This section searches 13 crystals that contain titanium for a volume per atom of 13.13 Å³, with a tolerance of 0.20 Å³. The volume per atom is calculated for each candidate in turn, with r2SCAN in VASP 6.6.1. For each candidate, the mean atomic mass is already known:

```
candidate    structure  mean atomic mass (u)
Hf4TiB5           Immm                  81.6
HfTi2CN2          Immm                  52.4
TiTaW2            Pmmm                 149.1
Hf2TiNiSi4          Pm                  72.0
Ba2TiPbO6         Pmm2                  62.6
Ti4CN3           Pm-3m                  30.7
Ti4Al3Si4Ge         C2                  38.1
Ti3Ta2Nb3C4       P3m1                  69.4
Ti4AlAsC2        P-6m2                  39.7
Ti2NbVSi4         Pmmm                  44.0
TiSiO4            C2/m                  23.3
ZrTiGe2O8           P2                  34.4
Y2TiAlO6        P4/mmm                  34.9
```

For crystals that contain titanium, earlier results suggest that the volume per atom is mostly larger where the mean atomic mass is higher. The choice of candidates follows this trend. For the first candidate, TiSiO4, the result is 9.99 Å³. Too low, so Hf2TiNiSi4 is tried next, with a higher mean atomic mass of 72.0 u. Its result is 15.63 Å³. A linear estimate places the target at a mean atomic mass of about 50.4 u. The nearest candidate still available is HfTi2CN2, with 52.4 u, and its result is 10.51 Å³. Joining the last two results with a straight line points to a mean atomic mass of roughly 62.4 u. Of those left, Ba2TiPbO6, at 62.6 u, is nearest. It gives 14.48 Å³. The search ended without a match. Judging by the results so far and the rule that guided the search, the wanted crystal should have a mean atomic mass between 52.4 u and 62.6 u, but none of the untried candidates falls in that range. The closest result was that of Ba2TiPbO6, at 14.48 Å³.